# Searching among crystals of space group P-4m2 for a given maximum zone-centre phonon frequency without LO shift

The goal is a crystal with a maximum zone-centre phonon frequency without LO shift of 131.7 cm⁻¹, within 20.0 cm⁻¹, from among 12 crystals of space group P-4m2. Each candidate is computed separately using SevenNet-l3i5+D3(BJ) in SevenNet 0.13.0.

Earlier calculations provide the following volume per atom for the candidates.

```
candidate   volume per atom (Å³)
InBN2                      10.11
GaInSb2                    31.49
HgCdSe2                    29.20
TiSiS4                     21.91
Hf2NiPtGe2                 17.76
HgIBr                      37.48
Ti2NiPtGe2                 15.90
AlInP2                     22.81
YTaO4                      11.34
GaInAs2                    25.71
Zr2NiPtGe2                 18.09
YNbO4                      11.49
```

In earlier results for crystals of space group P-4m2, the volume per atom and the maximum zone-centre phonon frequency without LO shift mostly move in opposite directions: a larger volume per atom comes with a lower maximum zone-centre phonon frequency without LO shift. The search uses this.

The first candidate is InBN2. Its maximum zone-centre phonon frequency without LO shift comes out as 845.1 cm⁻¹.

This is too high, so a crystal with a larger volume per atom is next: HgIBr, with 37.48 Å³. It gives 140.5 cm⁻¹.

The result matches the target of 131.7 cm⁻¹ within the tolerance. This crystal is the one looked for.